Searching crystals of space group R3m for a crystal of given maximum zone-centre phonon frequency without LO shift

The task is to find which of 9 crystals of space group R3m reaches a maximum zone-centre phonon frequency without LO shift of 284 cm⁻¹ ±10 cm⁻¹. Candidates are run one by one with PBEsol+D3 in SIESTA. Earlier calculations give the mean nearest-neighbour distance of each candidate:

| candidate | mean nearest-neighbour distance (Å) |
|---|---|
| Mg2Zn3O5 | 1.966 |
| MgGaInSe4 | 2.533 |
| In2TeSe | 2.740 |
| GaBAs2 | 2.180 |
| AlTlAsP | 2.439 |
| CdHgTeS | 2.577 |
| SiSnC2 | 1.956 |
| AgBiPCl | 2.714 |
| MgZnSe2 | 2.473 |

Going by past results for crystals of space group R3m, those with a larger mean nearest-neighbour distance mostly show a lower maximum zone-centre phonon frequency without LO shift, and the candidate is chosen accordingly.

First candidate Mg2Zn3O5, result 651 cm⁻¹. Since the value is too high, the next candidate is MgZnSe2, whose mean nearest-neighbour distance is larger (2.473 Å). Result: 314 cm⁻¹. A straight line through the last two results puts the target at a mean nearest-neighbour distance of about 2.518 Å. Closest among those left is MgGaInSe4 (2.533 Å), which gives 322 cm⁻¹. MgGaInSe4 breaks the rule of thumb and moves away from the target. The mean nearest-neighbour distance isn't everything. Since the value is too high, the next candidate is CdHgTeS, whose mean nearest-neighbour distance is larger (2.577 Å). Result: 288 cm⁻¹. That is the one, so no further candidates need to be checked.